Out of 10 crystals that contain oxygen, which one comes to a Sommerfeld coefficient of 6.56 mJ/(K²·mol of atoms), within 0.20 mJ/(K²·mol of atoms)? We check the candidates one after another with PBEsol+DMFT in w2dynamics. For the geometry, an earlier relaxation with PBEsol was used. DMFT describes the paramagnet at 600 K.

The maximum instantaneous d-shell moment of every candidate is known from previous calculations. Here they are:

```
candidate                  max. instantaneous moment of a d shell (μB)
La2CuO4 (I4/mmm)                                                   0.7
YCuO3 (cubic perovskite)                                           1.0
TiVO4 (Pmn2_1)                                                     1.6
BaRuO3 (cubic perovskite)                                          1.8
Nd2CuO4 (I4/mmm)                                                   0.8
SrMoO3 (I4/mcm)                                                    1.8
Sc2CuO4 (I4/mmm)                                                   0.8
TiVO4 (I4_1md)                                                     1.6
NdCuO3 (cubic perovskite)                                          0.9
LaMnPO (P4/nmm)                                                    2.4
```

Previous results give us a rule of thumb for crystals that contain oxygen. When their maximum instantaneous d-shell moment is larger, their Sommerfeld coefficient is mostly larger too, and this guides the choice. Our first calculation, for La2CuO4, gives 0.40 mJ/(K²·mol of atoms). That falls short of the target, which points to a larger maximum instantaneous d-shell moment. The choice is BaRuO3, with a maximum instantaneous d-shell moment of 1.8 μB, and it comes out at 6.52 mJ/(K²·mol of atoms). So this is the crystal we set out to find, and it took two runs to get there.